Search over strain along [100] under uniaxial stress for a set mean nearest-neighbour distance of Si2N2O (Cmc2_1)

Target: a mean nearest-neighbour distance of 1.6803 Å for Si2N2O (Cmc2_1), within 0.0006 Å. To get there, the strain along [100] under uniaxial stress is changed and each run is calculated in UPET with PET-OMat-S. We can set up runs at -2, -1, 0, +1 and +2 % and at no other setting.

At 0 % the result is 1.6769 Å. So far the value is too low. Known from physics: stretching a crystal usually moves its atoms apart. Next run uses +1 % and gives 1.6801 Å. Close enough to 1.6803 Å. Stopped after two runs.